Which of these 10 point defects in crystals that contain iron reaches a substitution energy of 0.894 eV (within 0.100 eV)? We check one candidate after another with r2SCAN calculations in the unnamed code.

Earlier calculations give the change in volume per atom for each candidate:

| candidate | crystal structure | defect | change in volume (%) |
|---|---|---|---|
| GaFe3 | Fm-3m | Zn-doped, cell of 32 atoms | 0.08 |
| LiLa2FeO6 | R-3 | Rh-doped, cell of 40 atoms | 1.73 |
| LiFeP | P4/nmm | Co-doped, cell of 24 atoms | −0.28 |
| Fe | bcc | Mg-doped, cell of 32 atoms | 1.14 |
| MnFe2O4 | spinel | Pt-doped, cell of 28 atoms | 0.98 |
| FeCo2Ge | Heusler | Si-doped, cell of 32 atoms | −0.64 |
| GaFeCo2 | Heusler | Al-doped, cell of 32 atoms | −0.07 |
| FeNi4Pd2Pt | P4mm | Ir-doped, cell of 32 atoms | −0.16 |
| FeGe | P2_13 | Ga-doped, cell of 32 atoms | 0.29 |
| FeIr4 | I4/m | Cu-doped, cell of 30 atoms | −0.10 |

The choice is guided by a trend seen in earlier results for point defects in crystals that contain iron: the ones with a larger change in volume per atom mostly have a higher substitution energy.

First up is Ga-doped FeGe, with a substitution energy of −0.447 eV. Since that falls short, we go for a larger change in volume per atom. Mg-doped Fe, with a change in volume per atom of 1.14 %, gives 0.938 eV. So this crystal matches within the tolerance, and the search stops here.